Among 14 crystals that contain zinc, one was sought with a minimum direct gap of 3.49 eV, within 0.10 eV. The GLLB-SC calculations, run in GPAW 26.7.0, took one candidate at a time. The calculations started from structures that had already been relaxed with PBE.

Each candidate's mean atomic mass was already available and is listed below.

```
candidate     structure  mean atomic mass (u)
ZnSe        zinc blende                  72.2
ZnCd4Te5           Imm2                 115.3
ZnCd2Te2S            Cm                  96.2
ZnCd5Se6             R3                  91.8
Zn2Hg2SeS3         P3m1                  88.4
ZnS              P6_3mc                  48.7
Li2ZnSnSe4          I-4                  64.2
Zn2SeS           P6_3mc                  60.4
TiZnO3              R-3                  32.2
Cu2ZnSnS4           I-4                  54.9
ZnSnAsP              Cc                  72.5
ZnAl2S4          spinel                  35.4
Zn2HgS3          P6_3mc                  71.3
ZnCdSn2O6            R3                  51.1
```

For crystals that contain zinc, earlier results suggested that a higher mean atomic mass usually meant a smaller minimum direct gap, so the search followed that lead. The calculation for Li2ZnSnSe4, the first candidate, gave 2.76 eV. With the result too low, the next pick was ZnCdSn2O6, whose mean atomic mass was lower at 51.1 u. It gave 2.91 eV. That was too low, so the next candidate had a lower mean atomic mass: ZnAl2S4, with 35.4 u. It gave 3.97 eV. The last two points, on a straight line, placed the target at a mean atomic mass of about 42.5 u. Among those left, ZnS with 48.7 u came closest. Its result was 3.47 eV. This crystal met the target, and the search ended there.